The aim is to find the strain along [11-20] under uniaxial stress at which the minimum direct gap of WMo3Te8 (P-6m2) reaches 1.40 eV, within 0.01 eV. Calculations with HSE06@PBE in GPAW 26.7.0 are used to answer this. All structures used here had first been relaxed with rVV10. At settings other than -3, -2, -1 and 0 %, no runs could be done.

The first run, at 0 %, gives 1.36 eV.

With the first run at the limit of the range and its value too low, only the settings on the far side were left to try. -1 % came next and gave 1.40 eV. The difference from the target is within the tolerance, and the search was complete after two runs.